## Setting share of S replaced by Se to reach a given lattice parameter a in Li3PS4 (I-42m)

Target: lattice parameter a of Li3PS4 (I-42m) at 5.802 Å ± 0.020 Å. Variable: share of S replaced by Se. Method PBE+D3(BJ), program CP2K 2026.2. Runs are available only at 0, 25, 50, 75 and 100 %.

At 50 %: 5.724 Å. Too low. One run does not show the direction, so a second run at 0 %: 5.505 Å. Estimate by straight line: 68 %. Next run at 75 %: 5.790 Å. That meets the tolerance. No further runs needed.

All runs described above, in the order they were made:

| share replaced (%) | a (Å) |
|---|---|
| 50 | 5.724 |
| 0 | 5.505 |
| 75 | 5.790 |